# Locating a specified effective electron mass among crystals of space group I-4

Among 9 crystals of space group I-4, one with an effective electron mass of 0.25 mₑ, within 0.02 mₑ, is sought. Calculations use WC in GPAW, one candidate per run. Structural relaxation was done separately, with r2SCAN, prior to these calculations. Minimum direct gap for each candidate, from earlier calculations:

<table>
<tr><th>candidate</th><th>minimum direct gap (eV)</th></tr>
<tr><td>SiGe5N8</td><td>2.350</td></tr>
<tr><td>AlGaAg2Se4</td><td>0.668</td></tr>
<tr><td>Si9Pb</td><td>1.020</td></tr>
<tr><td>InCu2BTe4</td><td>0.633</td></tr>
<tr><td>AlPSe4</td><td>1.574</td></tr>
<tr><td>Cu2GePbS4</td><td>0.993</td></tr>
<tr><td>AlGaAg2Te4</td><td>0.611</td></tr>
<tr><td>AlPS4</td><td>2.595</td></tr>
<tr><td>AlGaAg2S4</td><td>1.398</td></tr>
</table>

For crystals of space group I-4, earlier results show that those with a larger minimum direct gap mostly have a larger effective electron mass. The next candidate is chosen on this basis.

First run: InCu2BTe4, giving 0.07 mₑ.

The result is below the target, so the next candidate has a larger minimum direct gap: Si9Pb, at 1.020 eV. It gives 0.26 mₑ.

Result accepted: Si9Pb, with 0.26 mₑ. This meets the target of 0.25 mₑ after two runs.